### Matching a set maximum zone-centre phonon frequency without LO shift: survey of crystals of space group F-43m that contain tin

The task is to find which of 13 crystals of space group F-43m that contain tin has a maximum zone-centre phonon frequency without LO shift of 109 cm⁻¹, to within 20 cm⁻¹. The maximum zone-centre phonon frequency without LO shift is calculated for one candidate at a time with MACE-MPA-0 in MACE 0.3.16.

Known values of mean atomic mass for the candidates are as follows.

| candidate | mean atomic mass (u) |
|---|---|
| CoAg2Sn | 98 |
| TiNi4SnO8 | 38 |
| KLaSnBiO6 | 60 |
| Co2AgSn | 86 |
| BaHfTiSnO6 | 58 |
| Ni2AgSn | 86 |
| BaSnSO6 | 43 |
| Mg4TiSnO8 | 28 |
| Ni2AuSn | 108 |
| Ni2CuSn | 75 |
| CuAgPdSn | 99 |
| LiMgAuSn | 87 |
| Au2PdSn | 155 |

The selection draws on earlier results for crystals of space group F-43m that contain tin, in which a higher mean atomic mass has mostly been accompanied by a lower maximum zone-centre phonon frequency without LO shift.

Starting with CoAg2Sn, the maximum zone-centre phonon frequency without LO shift comes out at 160 cm⁻¹. The value exceeds the target. We therefore moved to Ni2AuSn, whose mean atomic mass is higher at 108 u, and obtained 161 cm⁻¹. Ni2AuSn departs from the rule of thumb, its result lying further from the target, so the mean atomic mass alone is an imperfect guide. Being too high, this points towards a higher mean atomic mass. The candidate Au2PdSn, with a mean atomic mass of 155 u, gives 116 cm⁻¹. This crystal fits the target, and the search stops here.